The aim is to find the strain along [001] under uniaxial stress at which VAlRe2 (F-43m) has a volume per atom of 14.045 Å³, within 0.004 Å³. The volume per atom is calculated with PBEsol in GPAW 26.7.0. The settings at which a run can be performed are -1.5, 0, +1.5 and +3 %, and no intermediate values are available.

The search starts at 0 %, which gives 14.013 Å³. With the result too low, the search turns to the side indicated by physics: stretching a crystal usually gives it more volume. Accordingly, +3 % is run next and returns 14.074 Å³. Fitting a straight line to the last two results puts the target near +1.6 %. The run is made at +1.5 %, the nearest available setting, and gives 14.043 Å³. The result matches 14.045 Å³ within the tolerance. The search ends here.

The table that follows summarizes every run, in the order in which it was made.

```
strain (%),volume per atom (Å³)
0,14.013
3,14.074
1.5,14.043
```